Crystals that contain hafnium: looking for a suitable bulk modulus

The question was which of 11 crystals that contain hafnium has a bulk modulus of 232.8 GPa, to within 5.0 GPa. I calculated the bulk modulus for one candidate at a time with PET-OMat-S in UPET.

Earlier calculations already give us the formation energy for every candidate, listed here:

| candidate | structure | formation energy (eV/atom) |
|---|---|---|
| HfNb2CN2 | P-3m1 | −1.135 |
| HfTaSi8C10 | Cm | −0.114 |
| Hf2CoNi2PtSi4 | Cm | −0.750 |
| HfTi4Ta2VSi8 | Cmmm | −0.403 |
| Hf5TiTe6 | P-62m | −0.661 |
| HfTiNbVN4 | P2/m | −1.367 |
| Hf8AlGe3 | P422 | −0.564 |
| ZrHf3Nb2C3N3 | Pm | −1.278 |
| Zr4HfC2N3 | R-3m | −1.506 |
| HfTi2CN2 | Immm | −1.507 |
| HfNb4C2N3 | R3m | −0.938 |

Earlier results for crystals that contain hafnium show that those with a higher formation energy mostly have a lower bulk modulus, and I used that to guide the choice.

HfTaSi8C10 was calculated first and gave a bulk modulus of 193.4 GPa.

Being below the target, this pointed towards a lower formation energy, so I took HfTi4Ta2VSi8 next, with a formation energy of −0.403 eV/atom, and got 141.8 GPa.

HfTi4Ta2VSi8 went the wrong way, contrary to the rule of thumb, which shows that the formation energy is not the whole story. With the result too low, I turned to HfNb2CN2, which has a lower formation energy (−1.135 eV/atom), and obtained 232.8 GPa.

This crystal fits the target, so no further candidates needed checking.